At what biaxial strain in the (0001) plane does the band gap of MnS (R-3m) come to 0.569 eV, within 0.010 eV? To find out, calculations were run with PBE in VASP. Calculations are available only at the settings -2.25, -1.5, -0.75 and 0 %.

Starting at 0 %, the calculation produces 0.711 eV. First run: extreme setting, value too high. Only the settings on one side remain, so −0.75 % comes next. Result: 0.643 eV. A straight line through the last two runs reaches the target at about −1.57 %. The nearest available setting is −1.5 %, which gives 0.571 eV. The result falls within the tolerance, which ends the search after three runs.